Task: find the pressure at which the lattice parameter c of CdTe (wurtzite) reaches 7.5031 Å, within 0.0100 Å. Calculations with r2SCAN in GPAW 26.7.0 answer this. Runs are possible only at 0, 1.5, 3, 4.5 and 6 GPa.

At 0 GPa, the first result is 7.5762 Å. The value so far is too high. Since pressure usually shortens the lattice parameters, the next setting is 3 GPa. It gives 7.4305 Å. By a linear estimate, the target lies near 1.5 GPa. The next run uses the nearest setting, 1.5 GPa, and returns 7.4971 Å. Close enough to 7.5031 Å. The search stops after three runs.